For FeCo (CsCl type), the pressure is sought at which the density comes to 9.09 g/cm³, within 0.03 g/cm³. Each run is a calculation with PBEsol in GPAW 26.7.0. The set of settings at which calculations were possible is limited to 0, 5, 10 and 15 GPa.

The starting point is 0 GPa, for which the calculation returns 8.59 g/cm³. At this stage the result is too low. It is known that pressure raises the density, and the search therefore moves to 10 GPa. This setting gives 8.94 g/cm³. A straight line through the preceding two runs meets the target at approximately 14.3 GPa. Since 15 GPa is the nearest setting available, the calculation is made there, giving 9.10 g/cm³. This value meets the target of 9.09 g/cm³ within the tolerance, so no further runs are required.